## Finding the biaxial strain in the (001) plane that gives SiO2 (rutile) a target effective hole mass

The task is to find the biaxial strain in the (001) plane at which SiO2 (rutile) has an effective hole mass of 1.374 mₑ, to within 0.010 mₑ. The calculations use revPBE+D3(BJ) in CP2K. The available settings are -2, -1, 0, +1 and +2 %, and no others can be used for a run.

The starting run at 0 % comes out at 1.296 mₑ.

The result falls short of the target. To see which way to go, we make a second run at +1 %, giving 1.343 mₑ.

The linear estimate from the two latest results is about +1.7 %. The closest setting to that is +2 %, which gives 1.397 mₑ.

The settings +1 % and +2 % are neighbours, and 1.374 mₑ lies between their results. Since neither is close enough, we report +2 % as the nearest, with 1.397 mₑ. A straight line between the two results would give 1.374 mₑ at about +1.6 %.